**Matching a chosen band gap within a set of crystals that contain aluminium**

The question here is which of 10 crystals that contain aluminium has a band gap of 1.263 eV, within 0.050 eV. We calculate the band gap one candidate at a time, with PBE+D3 in Quantum ESPRESSO. The geometries going into these calculations come from a prior relaxation with LDA.

The following table gives the mean atomic mass of each candidate, known before the search starts.

\begin{tabular}{lrr}
\hline
candidate & structure & mean atomic mass (u) \\
\hline
Al3Sb3As5P & P3m1 & 71 \\
AlIn4Sb2P3 & Cm & 82 \\
AlIn4SbAsP3 & Pm & 78 \\
Al2InP3 & P3m1 & 44 \\
Al3Ga3As5P & P3m1 & 58 \\
Al2InAs3 & P3m1 & 66 \\
AlIn4As2P3 & Cm & 73 \\
Al3In3As5P & P3m1 & 69 \\
Al2InSb3 & P3m1 & 89 \\
AlB5N6 & Cm & 14 \\
\hline
\end{tabular}

Among crystals that contain aluminium, a higher mean atomic mass has mostly gone with a smaller band gap in earlier results, and the search uses this to choose candidates. To begin, we calculate Al3In3As5P and obtain 0.651 eV. That is too low, so we move to a crystal with a lower mean atomic mass: Al3Ga3As5P, at 58 u. It gives 1.194 eV. Too low, so we pick a candidate with a lower mean atomic mass. Al2InP3 has 44 u and gives 1.264 eV. This crystal meets the target within the tolerance. The search took three runs in total.